**A wanted density of states near the Fermi level for HfV2SiC4 (P3m1) by adjusting the pressure**

At which pressure does the density of states near the Fermi level of HfV2SiC4 (P3m1) reach 0.218 states/eV per atom, within 0.003 states/eV per atom? Runs with HSE06 in VASP answer this. Before these calculations, all structures had been relaxed with r2SCAN. Runs are restricted to 0, 4, 8 and 16 GPa, and the search is confined to these settings.

The first run, at 8 GPa, gives 0.255 states/eV per atom. That lies above the target. To find the direction, a second run is made at 4 GPa, and it gives 0.225 states/eV per atom. The step helped but fell short. Further on, at 0 GPa, the result is 0.208 states/eV per atom. Between the adjacent settings 0 GPa and 4 GPa the result crosses 0.218 states/eV per atom, but neither lands within the tolerance, so no available setting fits. The nearest result is 0.225 states/eV per atom, from 4 GPa. A straight line through both results meets the target at roughly 2.4 GPa.